The task was to find which of 13 crystals that contain tellurium has a Young's modulus of 40.9 GPa, within 4.0 GPa. The Young's modulus was calculated for one candidate at a time with LDA in VASP. The volume per atom of each candidate was already known from earlier calculations and is listed below.

```
candidate  structure  volume per atom (Å³)
HgTe       rock salt                26.474
Na2Mg3Te4      P-43m                32.200
Mg6SiTe2C      Fm-3m                20.455
MoTeSe         P-6m2                21.645
TeSeO6           R-3                10.302
CeTe       CsCl type                26.494
Na2Ca3Te4      P-43m                38.703
Li5GaTeN2     P4/mmm                14.770
Cd4TeSe3       P-43m                28.719
Cd4Te3Se       P-43m                31.611
Cs2TeCl6       Fm-3m                28.518
Zn3Te2Se        P3m1                25.278
SrNbTeO2      P4/mmm                18.776
```

Earlier results for crystals that contain tellurium showed that those with a larger volume per atom mostly had a lower Young's modulus. This trend was used to choose the next candidate.

1. A first calculation for CeTe returned 99.3 GPa.
2. Since the value exceeded the target, Na2Mg3Te4 was chosen for its larger volume per atom of 32.200 Å³. The result was 24.2 GPa.
3. By linear estimate, the target corresponded to a volume per atom of about 30.931 Å³. Cd4Te3Se was the closest remaining match at 31.611 Å³ and gave 41.5 GPa.

This crystal fulfilled the target, 40.9 GPa, and the search ended after three runs.